Search for a target band gap among crystals of space group C2/c

Calculations with PBE in SIESTA 5.4.2, made for one candidate at a time, are used to identify which of 11 crystals of space group C2/c has a band gap of 1.49 eV, within 0.20 eV.

The following table lists the mean nearest-neighbour distance of each candidate, known from earlier calculations.

| candidate | mean nearest-neighbour distance (Å) |
|---|---|
| CaVCl5 | 2.43 |
| TaPO5 | 1.67 |
| VAg3O4 | 1.93 |
| YNbO4 | 1.97 |
| GeO2 | 1.78 |
| Na3Bi2 | 3.24 |
| K3Bi2 | 3.43 |
| Li2ZrO3 | 2.09 |
| NaInSi2O6 | 1.76 |
| Li2HfO3 | 2.08 |
| BaS2 | 2.50 |

For crystals of space group C2/c, earlier results indicate that the band gap is mostly smaller where the mean nearest-neighbour distance is larger. This trend guides the choice.

First in line is Li2ZrO3. Its calculated band gap is 3.84 eV.

A larger mean nearest-neighbour distance is needed after this high result, and Na3Bi2, at 3.24 Å, is calculated next, giving 0.00 eV.

This is too low, so a crystal with a smaller mean nearest-neighbour distance comes next: BaS2, whose mean nearest-neighbour distance is 2.50 Å. It gives 1.38 eV.

In total three runs were needed to find the crystal that was looked for.